Finding the biaxial strain in the (001) plane at which ZrCuSiAs (P4/nmm) attains a chosen volume per atom

At what biaxial strain in the (001) plane does ZrCuSiAs (P4/nmm) reach a volume per atom of 16.008 Å³, within 0.030 Å³? I addressed this with a series of r2SCAN calculations in VASP. Calculations can be carried out only at the following settings: -2, -1, 0, +1 and +2 %.

The initial calculation at 0 % resulted in 16.185 Å³.

Given that stretching a crystal usually gives it more volume, and that the value so far was too high, the appropriate next setting was -1 %. At this setting I found 16.015 Å³.

With this value inside the tolerance, I stopped the search after two runs in total.